Screening crystals of three elements for a wanted maximum zone-centre phonon frequency without LO shift

The aim is to find which of 14 crystals of three elements has a maximum zone-centre phonon frequency without LO shift of 835 cm⁻¹, within 20 cm⁻¹. The maximum zone-centre phonon frequency without LO shift is calculated for one candidate at a time with PBEsol in the unnamed code.

Earlier calculations give the following values of mean nearest-neighbour distance for the candidates.

| candidate | mean nearest-neighbour distance (Å) |
|---|---|
| K3As5O9 (P31m) | 1.90 |
| ZrWO4 (Pc) | 2.03 |
| SrCdSi (P-6m2) | 2.86 |
| Hf4C3O (R-3m) | 2.25 |
| Mg8Se3S5 (P3m1) | 2.47 |
| In5BN6 (P31m) | 1.91 |
| TaVO4 (P-4m2) | 1.98 |
| Nb2CuSi2 (Immm) | 2.44 |
| Mg4ClF7 (Pm) | 2.04 |
| ZnCdSe2 (Pmn2_1) | 2.49 |
| Al3Ga2P5 (C2) | 2.36 |
| Ti2BC (P2_1/m) | 2.00 |
| Cs2TeCl6 (Fm-3m) | 2.80 |
| TiWN (R3m) | 2.08 |

Among crystals of three elements, a larger mean nearest-neighbour distance has mostly come with a lower maximum zone-centre phonon frequency without LO shift in earlier results. The search used this to decide which candidate to try. Starting with Nb2CuSi2, the calculated maximum zone-centre phonon frequency without LO shift is 462 cm⁻¹. Since the value is too low, the next candidate is K3As5O9, with a smaller mean nearest-neighbour distance of 1.90 Å. Its result is 834 cm⁻¹. The result matches the target of 835 cm⁻¹ within the tolerance, so this crystal is the one sought.